Problem: which of 14 crystals of four elements has an effective hole mass of 1.68 mₑ, within 0.07 mₑ? I calculate the effective hole mass with r2SCAN in VASP, one candidate at a time. The table below shows the band gap for every candidate, taken from earlier calculations.

```
candidate    structure  band gap (eV)
Ba3AsPS8          P3m1            1.7
ScAl2In2N5       I-4m2            1.5
Sc2TaBiO8          I-4            2.0
ZnCd2Te2Se       I-4m2            1.1
La2ScFeO6          R-3            1.5
Ba3Sr2CaO6       P-62m            3.2
Zn3HgTeSe3          Cm            0.9
AlCd2AgS4        I-42m            1.8
LiIn3P2Te2       P-4m2            1.1
AlGaSbP          I-4m2            0.7
Cs3Mg3BrCl8         Cm            5.5
Ba3TiSn2O9      P4/mmm            2.2
Zn3Cd3Te5S        P3m1            0.9
AlGaIn8As10         Cm            0.3
```

Among crystals of four elements, a larger band gap has mostly gone with a larger effective hole mass in earlier results, and this guides my choice.

I start with ZnCd2Te2Se, whose effective hole mass comes out as 0.22 mₑ.

Too low. I move to a larger band gap and choose Ba3Sr2CaO6 (3.2 eV), which gives 0.96 mₑ.

Linear estimate: a band gap of about 5.2 eV. Among the remaining crystals Cs3Mg3BrCl8 is closest, with 5.5 eV, and I find 1.65 mₑ.

This is the crystal I was looking for, found after three runs.